Candidates are taken from 11 crystals that contain aluminium and calculated one by one with VASP 6.6.1 at the MS2 level, until one has a band gap within 0.100 eV of 0.834 eV. The calculations use structures previously relaxed with PBE.

Mean atomic mass of the candidates, known in advance:

| candidate | structure | mean atomic mass (u) |
|---|---|---|
| AlInCdO4 | Imma | 45.46 |
| Sc2AlGaN4 | P4/mmm | 30.33 |
| AlB4N5 | R3m | 14.03 |
| Sc2AlGaP4 | P4/mmm | 38.81 |
| YAlGe | I4_1md | 62.84 |
| Sc2AlGaSb4 | P4/mmm | 84.21 |
| ScAlO3 | Pnma | 23.99 |
| Sc4AlGaN6 | Pmmn | 30.05 |
| Sc2AlGaAs4 | P4/mmm | 60.79 |
| ScAlBi2O6 | P4/mmm | 58.59 |
| AlGaIn2As4 | Cm | 78.25 |

Earlier results for crystals that contain aluminium show that those with a higher mean atomic mass mostly have a smaller band gap. This guides the choice of candidates.

For Sc2AlGaSb4, the first candidate, the calculation gives 0.000 eV. Too low. Next candidate with a lower mean atomic mass: AlGaIn2As4 (78.25 u), result 0.410 eV. Since the value is below the target, Sc2AlGaAs4 is chosen for its lower mean atomic mass (60.79 u). Result: 0.000 eV. With Sc2AlGaAs4, the search moved away from the target, showing that mean atomic mass is not all that counts. Since the value is below the target, AlInCdO4 is chosen for its lower mean atomic mass (45.46 u). Result: 1.528 eV. A straight line through the last two results puts the target at a mean atomic mass of about 52.42 u. Of the candidates left, ScAlBi2O6 comes nearest, at 58.59 u, and it gives 0.794 eV. The result matches 0.834 eV, so this crystal is the one sought. The search ends after five runs.